We seek the biaxial strain in the (001) plane that brings the density of Mg2ZnCdSeS3 (Cm) to 3.585 g/cm³, within 0.005 g/cm³, using r2SCAN calculations in GPAW. Only the settings -2.4, -1.2, 0, +1.2 and +2.4 % are available for calculation.

At +2.4 %, the first run gives 3.537 g/cm³. The value so far is too low. Since stretching a crystal usually lowers its density, the next setting is 0 %, on the side this indicates. It gives 3.582 g/cm³. The result lies within the tolerance around the target 3.585 g/cm³. The search stops after two runs.